The task is to find the biaxial strain in the (001) plane at which TaNb7C4N4 (C2) has a density of 8.541 g/cm³, within 0.008 g/cm³. I use MACE-MPA-0 calculations in MACE for it. The available runs cover 0, +0.8, +1.6 and +2.4 %, with nothing in between.

The first result, at 0 %, is 8.587 g/cm³. So far the value comes out too high. I choose +1.6 % next because stretching a crystal usually lowers its density, and it gives 8.484 g/cm³. From the last two runs, a linear estimate gives about +0.71 %. The nearest available setting is +0.8 %, and there I get 8.536 g/cm³. That result is close enough to 8.541 g/cm³, and the search ends after three runs.